Among 11 crystals that contain silicon, which one has a density of 7.40 g/cm³, to within 0.30 g/cm³? Candidates are calculated one after the other with r2SCAN in VASP. The following table lists the candidates and their known mean atomic mass.

| candidate | structure | mean atomic mass (u) |
|---|---|---|
| Nb2SiC | R-3m | 56.48 |
| W2Si3Ge | Aem2 | 87.43 |
| PtSi | P4/nmm | 111.58 |
| Si4Ge3Sn2C3 | P3m1 | 50.31 |
| Mg8Si3Ge | Pm-3m | 29.28 |
| Y2Re4SiGeC2 | Amm2 | 104.74 |
| Si5PbC6 | Cm | 34.97 |
| Co2AgPd2Si5 | P4mm | 57.90 |
| ZrSiC2 | P3m1 | 35.83 |
| Ta5Si3 | I4/mcm | 123.63 |
| NiPd3Si3Ge | Pm | 66.85 |

In earlier results for crystals that contain silicon, those with a higher mean atomic mass have mostly shown a higher density. The search makes use of this relation when selecting candidates.

The first candidate is PtSi, whose density comes out as 12.75 g/cm³. Being above the target, this result points to a crystal with a lower mean atomic mass. NiPd3Si3Ge, whose mean atomic mass is 66.85 u, gives 7.69 g/cm³. This crystal meets the criterion, and no further candidates need to be examined.